Our goal is a minimum direct gap of 3.307 eV, within 0.100 eV, and the candidates are 15 crystals that contain oxygen. Each is calculated separately with PBEsol using VASP. From earlier calculations, we know the formation energy of each candidate. The values are collected in the table below.

```
candidate   structure  formation energy (eV/atom)
BaCaTiSnO6        I-4                      -2.770
Y8Te3SO8       P4/mmm                      -3.082
Zr2GeSnO8         I-4                      -2.649
ZrPbBi2O6       I-42m                      -1.488
ScTaO4           C2/c                      -3.241
Sc3Hf2N3O4       Immm                      -2.294
SrLaScO4         I4mm                      -3.365
TaNbAg2O6        Amm2                      -1.889
Li3VO4         Pmn2_1                      -2.432
GaInCu2O4        Imm2                      -1.271
GaTlBi2O6       P-6m2                      -1.234
Li2GaInO4        P2/m                      -1.907
Nb8Ag2O21        C2/m                      -2.499
Ba2NaIO6        Fm-3m                      -1.979
ScGaO3            R3m                      -2.543
```

The choice of candidates is guided by what earlier results show for crystals that contain oxygen, namely that those with a higher formation energy mostly have a smaller minimum direct gap.

We start with Y8Te3SO8, for which the calculation gives 1.536 eV.

That result is too low, so a crystal with a lower formation energy comes next: SrLaScO4, whose formation energy is -3.365 eV/atom. It gives 3.285 eV.

This crystal is therefore the one the search was looking for.